### Finding a crystal with a wanted effective hole mass among crystals of four elements

An effective hole mass of 1.0 mₑ, within 0.1 mₑ, is wanted from one of 9 crystals of four elements. Calculations with GLLB-SC in GPAW 26.7.0 test the candidates one after another. The structures were relaxed beforehand with PBE. Earlier calculations give the band gap of each candidate:

```
candidate          band gap (eV)
ZnCdBi4S8 (I-4)            2.268
BeCd2TeSe2 (P3m1)          1.764
ScInCu2O4 (P-31m)          2.682
Ba2MgB6O12 (R-3)           9.032
Pb8Te3Se4S (P3m1)          1.827
Ge3TeSeS (P3m1)            0.813
Cd2PbSe2S (P-3m1)          0.701
HfGePb2N4 (Cm)             3.325
MgZnCdS3 (P3m1)            3.075
```

Earlier results on crystals of four elements show band gap and effective hole mass rising together in most cases. So a larger band gap points to a larger effective hole mass.

The first calculation, for ZnCdBi4S8, gives an effective hole mass of 1.3 mₑ.

We need to come down, so we choose BeCd2TeSe2, whose band gap is smaller, at 1.764 eV. This gives 0.3 mₑ.

With a straight line through the last two results, we expect the target near a band gap of 2.117 eV. We take Pb8Te3Se4S (1.827 eV) and get 1.0 mₑ.

So this crystal is the one. The search took three runs.